The question was at which strain along [010] under uniaxial stress the uniaxial stress of FeCo7 (Cmm2) reaches −3.74 GPa, within 0.70 GPa. I answered it with PBE calculations in VASP. Runs are possible at -2, -1, +1 and +2 % and at no setting in between.

First I tried +2 % and got 6.27 GPa.

With the current value too high, and given that more stretching needs more tensile stress, the sensible next step was +1 %. It produced 3.25 GPa.

The last two runs, joined by a straight line, point to roughly −1.3 %. I used −1 %, the closest available, and it gave −3.41 GPa.

That was close enough, so the search ended after three runs.